Searching crystals of space group C2/c for a target band gap

Among 15 crystals of space group C2/c, I search for a band gap of 1.054 eV within 0.100 eV, using r2SCAN in GPAW for one candidate after another. I used structures that had been relaxed beforehand with PBEsol.

The mean atomic mass of each candidate is already known and is listed below.

```
candidate	mean atomic mass (u)
NaSi	26
Ba2HgO3	87
HfSiGe	93
TaAlO4	45
Cu2GeO2	46
CaCoSi2O6	25
KFeSe2	63
KFeTe2	88
VAg3O4	55
Cu2PbO2	73
TiGe2O6	32
CaSiSnO5	33
SiO2	20
NbAg3O4	60
NaVO3	24
```

In earlier results for crystals of space group C2/c, the band gap mostly falls as the mean atomic mass rises, so a higher mean atomic mass points to a smaller band gap. I picked candidates on that basis. I start with NaVO3, whose band gap comes out at 3.596 eV. The result is too high. I move to a higher mean atomic mass and try NbAg3O4 (60 u), which gives 1.193 eV. Drawing a straight line through the last two results, I expect the target at a mean atomic mass of about 62 u. KFeSe2, with 63 u, is nearest and gives 0.979 eV. With this result, the search is complete. This is the crystal I was after.